Calculations with PBEsol in GPAW 26.7.0 are used to find the thickness of a film with (010) faces at which the minimum direct gap of Zn3HgS4 (Cm) matches 1.82 eV, with a tolerance of 0.04 eV. Runs were possible at 3.9, 5.8, 7.7 and 9.6 Å only, and the discussion below is confined to these settings.

The first calculation, at 7.7 Å, gives 2.00 eV. The result is too high. Since one run alone does not indicate the direction in which to proceed, a further calculation follows at 9.6 Å, which yields 1.82 eV. With this result, the target of 1.82 eV is met within the tolerance, and the search concludes after two runs.